**Selecting by ionisation energy from a set of films that contain antimony**

The task is to find, among 8 films that contain antimony, one whose ionisation energy is 4.940 eV to within 0.020 eV. Each candidate is calculated in turn with PBEsol in VASP. Before these calculations, the structures were relaxed with a different method, r2SCAN. Earlier calculations give the band gap of each candidate, listed in the table below.

| candidate | crystal structure | film | band gap (eV) |
|---|---|---|---|
| InSb(110) | zinc blende | 11.6 Å | 0.53 |
| Al6SbAs3P2(010) | Cm | 12.1 Å | 1.36 |
| AlGa2In2Sb5(11-20) | R3m | 4.5 Å | 1.11 |
| GaSb(10-10) | wurtzite | 3.8 Å | 1.19 |
| In6SbAs2P3(10-10) | P31m | 19.5 Å | 0.46 |
| PbSbAsO6(11-20) | P312 | 10.4 Å | 2.59 |
| Ga2SbAs(11-20) | P3m1 | 10.6 Å | 0.78 |
| CdSiSbN(11-20) | P3m1 | 3.9 Å | 1.64 |

For films that contain antimony, earlier results suggest that the ionisation energy tends to be higher when the band gap is larger. We let this guide the search. We start with Al6SbAs3P2(010). The calculation gives 5.260 eV. We are above the target, so we move to GaSb(10-10), with a smaller band gap of 1.19 eV. Its result is 4.989 eV. Drawing a straight line through the last two points, we expect the target near a band gap of 1.16 eV. The closest remaining candidate is AlGa2In2Sb5(11-20), at 1.11 eV, which yields 4.937 eV. Since this crystal meets the target, the search is finished after three runs.